Among 12 crystals of space group P-43m that contain arsenic, which one has a shear modulus of 81.79 GPa to within 1.00 GPa? I find out by calculating candidates one by one with PBE, in VASP 6.6.1.

For each candidate, the table gives its mean nearest-neighbour distance from earlier calculations.

```json
[
  {"candidate": "In4SbAs3", "mean nearest-neighbour distance (Å)": 2.72},
  {"candidate": "Al4Sb3As", "mean nearest-neighbour distance (Å)": 2.59},
  {"candidate": "Si3As4", "mean nearest-neighbour distance (Å)": 2.43},
  {"candidate": "Al4AsP3", "mean nearest-neighbour distance (Å)": 2.40},
  {"candidate": "Al4As3P", "mean nearest-neighbour distance (Å)": 2.43},
  {"candidate": "Li4ZnCd3As4", "mean nearest-neighbour distance (Å)": 2.67},
  {"candidate": "In4AsP3", "mean nearest-neighbour distance (Å)": 2.60},
  {"candidate": "Ga4AsP3", "mean nearest-neighbour distance (Å)": 2.40},
  {"candidate": "In4Sb3As", "mean nearest-neighbour distance (Å)": 2.78},
  {"candidate": "Li4Zn4AsP3", "mean nearest-neighbour distance (Å)": 2.51},
  {"candidate": "Li4Zn3CdAs4", "mean nearest-neighbour distance (Å)": 2.60},
  {"candidate": "AlB3As4", "mean nearest-neighbour distance (Å)": 2.18}
]
```

Among crystals of space group P-43m that contain arsenic, a larger mean nearest-neighbour distance has mostly gone with a lower shear modulus in earlier results. I let this guide which candidate to try.

Al4AsP3 comes first and gives 45.20 GPa. Since the result lies below the target, I choose a candidate with a smaller mean nearest-neighbour distance. It is AlB3As4 (2.18 Å), and the result is 81.46 GPa. So this is the crystal the search was meant to find.